Ga3InSe4 (P3m1): the biaxial strain in the (0001) plane required for a given strain normal to the plane

For Ga3InSe4 (P3m1), the biaxial strain in the (0001) plane was sought at which the strain normal to the plane equals 1.239 %, within 0.100 %. The answer was obtained from r2SCAN+rVV10 calculations in the unnamed code. Only -2, -1, +1 and +2 % are available as settings for these runs.

A first run was made at +1 % and gave -0.677 %. It is known that a crystal that is stretched in a plane usually gets thinner across it. With the current value too low, the search was therefore moved to -1 %, where 0.648 % was found. A straight line through the last two runs reaches the target at about -1.9 %. The nearest available setting, -2 %, was run next and gave 1.283 %. The tolerance is met by this value, so the search was concluded.

Below, each of the runs is listed in the order in which it was done.

| strain (%) | normal strain (%) |
|---|---|
| 1 | -0.677 |
| -1 | 0.648 |
| -2 | 1.283 |